# Adjusting the strain along [0001] under uniaxial stress to obtain a chosen density for Hf3TaTeSe7 (P3m1)

At which strain along [0001] under uniaxial stress does the density of Hf3TaTeSe7 (P3m1) come to 7.36 g/cm³, within 0.02 g/cm³? This is determined here by calculations with rVV10, carried out in the unnamed plane-wave code. Runs can be performed at -3, -1.5, 0, +1.5 and +3 %, and at no settings in between.

The search begins at -3 %, with a result of 7.71 g/cm³.

At this point the result is too high. It is known that stretching a crystal usually lowers its density. This points the search toward 0 %, where the value is 7.55 g/cm³.

A linear estimate from the last two results places the target near +3.6 %, so the next run is at +3 %, the closest available setting. It yields 7.36 g/cm³.

The result lies within the tolerance, and the search is complete after three runs.